To answer at which biaxial strain in the (0001) plane the density of Zr2Hf2WC5 (R-3m) reaches 11.06 g/cm³ within 0.01 g/cm³, runs with PET-OMAD-S in UPET are carried out. Within this work, runs are possible at -1, -0.5, 0, +0.5 and +1 % and at no other settings.

The first run, at 0 %, gives 10.92 g/cm³. It is known that stretching a crystal usually lowers its density. With the present value too low, the next run therefore uses −0.5 %, which yields 10.99 g/cm³. From a straight line through the last two points, about −1.00 % should reach the target. Running at the nearest setting, −1 %, gives 11.06 g/cm³. The tolerance is satisfied at this point, which concludes the search.